The mean nearest-neighbour distance of Na4AsBr (I4/mmm) should come to 2.9863 Å, within 0.0020 Å. I search over the biaxial strain in the (001) plane, with vdW-DF-C09 in SIESTA 5.4.2. My choice is limited to -3, -2, -1 and 0 %.

I begin with 0 % and get 3.0302 Å. So far the result is too high. I know that stretching a crystal usually moves its atoms apart. That points to -1 %, and there I got 3.0149 Å. From a straight line through the last two runs: about -2.9 %. Next run at -3 %, the closest I can use. Result: 2.9864 Å. That is within the tolerance, so I stop here.